InO (I4/mmm): the share of In replaced by Pb needed for a target distance to the site's neighbours

For InO (I4/mmm), the share of In replaced by Pb is sought that brings the distance to the site's neighbours to 2.3551 Å, within 0.0030 Å, using BEEF-vdW calculations in VASP 6.6.1. Calculations are available only at 0, 5.56, 10 and 25 %.

Run one, at 5.56 %: 2.3256 Å.

One run cannot show the direction for a value below the target. A run at 0 % is added and gives 2.2357 Å.

The direction was wrong. At 25 %, on the other side, the value is 2.3537 Å.

The result lies close enough to 2.3551 Å, within the tolerance, and the search is complete.

Each run mentioned above appears in the table below, earliest first.

```
share replaced (%)  mean distance to neighbours (Å)
5.56                                         2.3256
0                                            2.2357
25                                           2.3537
```